Which of 14 crystals that contain nickel has a density of 4.8 g/cm³, within 0.2 g/cm³? Candidates are calculated one at a time with LDA using CP2K. Each candidate has a known mean atomic mass. These values are listed here.

```
candidate	mean atomic mass (u)
ZrTi3Ni4Ge4 (P-43m)	63
Al4CoNi3Si4 (P2_1/m)	38
Mg2Ni (I4/mcm)	36
TiNiSi2 (Pmn2_1)	41
NiSe (R3m)	69
ScNiSb (half-Heusler)	75
TiNiGe (half-Heusler)	60
Al3Ni2Cu3 (C2/m)	49
Mn2CoNiP2 (Pmn2_1)	48
Zn2GaInNi4 (Pmmm)	69
GaNi3 (Fm-3m)	61
NiCu2Ag3Sn2 (R3m)	93
NiP2O6 (P-31m)	24
Al2Ni3Cu3 (Pmm2)	53
```

Candidates are chosen with one trend in mind. In earlier results for crystals that contain nickel, those with a higher mean atomic mass mostly show a higher density. For Zn2GaInNi4, the first candidate, the density is 9.4 g/cm³. The result is above the target. The next candidate should have a lower mean atomic mass. That is NiP2O6, at 24 u, which gives 4.9 g/cm³. This crystal reaches 4.8 g/cm³ within the tolerance. The search stops here.